### Finding a target band gap among crystals of space group I-4m2

Goal: among 13 crystals of space group I-4m2, find one with a band gap of 3.5 eV within 0.1 eV. Each candidate is calculated in turn with WC using Quantum ESPRESSO. The volume per atom of each candidate is known from earlier calculations, as listed below.

```
candidate  volume per atom (Å³)
GeBiSbS4                   23.5
In3Sb2P                    31.4
KLiCdTe2                   30.2
GeBiSbTe4                  31.8
Ga3AsP2                    21.0
Y2VAsO8                    13.2
KLiZnS2                    20.1
AlSb                       22.8
KLiMgTe2                   30.2
Ga3SbP2                    22.7
GeBiSbSe4                  26.4
NaLiZnS2                   18.5
LiZnInS2                   19.7
```

The choice is guided by earlier results for crystals of space group I-4m2: where the volume per atom is larger, the band gap is mostly smaller. A first calculation, for LiZnInS2, returns 1.3 eV. That is too low, so a crystal with a smaller volume per atom is next: Y2VAsO8, whose volume per atom is 13.2 Å³. It gives 3.4 eV. This is the crystal that was looked for. It meets 3.5 eV, and the search needed two runs.